Using PBE in CP2K, I searched for the shear strain between [010] and [001] that gives Si5Ge (Pm) a minimum direct gap of 0.794 eV, within 0.007 eV. The geometries used here had been relaxed with PBEsol in advance. My calculations cover 0, +1.2, +2.4 and +3.6 % and nothing else.

My first run is at 0 % and yields 0.882 eV. At the extreme setting used first, the computed value is too high. The remaining settings lie on a single side, and +2.4 % is taken next. It gives 0.794 eV. That is close enough to the target of 0.794 eV, and the search ends here.